### Which of the single layers has the wanted electron affinity

Let's find which of 12 single layers reaches an electron affinity of 2.7 eV, within 0.1 eV. The electron affinity of each candidate comes from revPBE in GPAW, one at a time. Just so it's clear, the relaxation of the structures was done earlier, with PBE. Each candidate's band gap is already known from earlier calculations, and the table shows them.

```
candidate  band gap (eV)
GeTe               0.878
GeSe               1.178
Mg2GeSe6S          1.518
GeS                1.825
WMo2S6             1.622
GeSnSe2S2          0.316
CrCl3              1.812
SnSe2              0.850
ZrPtS4             0.801
FeCl3              0.556
Re2WS6             0.391
GeO                2.783
```

Earlier results for single layers show that those with a larger band gap mostly have a smaller electron affinity. That gives us a way to choose the next candidate. We start with FeCl3, and its electron affinity comes out at 6.6 eV. Too high. We go to a larger band gap and take GeO, whose band gap is 2.783 eV. That gives 2.7 eV. That is within the tolerance, so this crystal is the one we were looking for, found after two runs.